# Search over the thickness of a film with (110) faces for a target minimum direct gap in ZnTe (zinc blende)

At which thickness of a film with (110) faces does ZnTe (zinc blende) attain a minimum direct gap of 1.79 eV (tolerance 0.01 eV)? This is addressed with PBE calculations performed in GPAW. Calculations are available only at the following settings: 4.4, 6.6, 8.7 and 10.9 Å.

Starting at 4.4 Å, the calculation returns 2.36 eV. An extreme setting was tried first. Its result was too high, which leaves only the settings on one side of it. Of these, 6.6 Å is run next and gives 1.79 eV. With this result inside the tolerance, the search concludes after two runs.